To find the biaxial strain in the (001) plane at which Al2O3 (C2/m) had a band gap of 4.65 eV, within 0.02 eV, a series of PBE calculations was run in VASP 6.6.1. Only the settings -2, -1, 0, +1 and +2 % were available for the runs.

At 0 %, the first run gave 4.46 eV. The value was too low. Since one run alone did not show which way to go, a second run followed at +2 %, giving 4.20 eV.

A straight line through the last two runs reached the target at about −1.5 %. The nearest available setting was −1 %, which gave 4.57 eV. Drawing a straight line through the last two results placed the target near −1.6 %. The closest setting available was −2 %, and it gave 4.66 eV. The result lay within the tolerance of the target, so the search for 4.65 eV was complete after four runs.

The table below collects every run from this section, in the order in which they were performed.

| strain (%) | band gap (eV) |
|---|---|
| 0 | 4.46 |
| 2 | 4.20 |
| −1 | 4.57 |
| −2 | 4.66 |